A target formation energy among crystals of three elements

This record follows a search through 9 crystals of three elements for a formation energy of −1.60 eV/atom, within 0.07 eV/atom. Each candidate is calculated in turn with PBE+U, using VASP 6.6.1. The mean atomic mass of each candidate is already known and is listed below.

```
candidate   structure  mean atomic mass (u)
GdGa10Ni2        Cmcm                 74.76
Mg4Co2O7       Cmc2_1                 25.16
EuHfS3           Pnma                 85.33
Mn6InO8          R-3m                 38.16
Eu2Zn15Ge2       R-3m                 75.26
EuIr2As2       P3_221                137.25
Zn3FeO4        Pmn2_1                 39.50
Co3Sn2O8       P2_1/c                 41.71
V2Ru2O7         Fd-3m                 37.82
```

The choice is guided by what earlier results show for crystals of three elements: where the mean atomic mass is higher, the formation energy is mostly higher as well.

We start with GdGa10Ni2. Its formation energy is −0.24 eV/atom.

Since the result exceeds the target, the next choice is Mg4Co2O7, whose mean atomic mass of 25.16 u is lower. It yields −2.20 eV/atom.

The last two results, joined by a straight line, suggest a mean atomic mass of about 40.34 u. Among those left, Zn3FeO4 (39.50 u) is closest. The result is −1.69 eV/atom.

A straight line through the last two results puts the target at a mean atomic mass of about 42.03 u. Of the remaining candidates, Co3Sn2O8 comes nearest (41.71 u), and it gives −1.55 eV/atom.

This crystal meets the target of −1.60 eV/atom, and the search stops after four runs.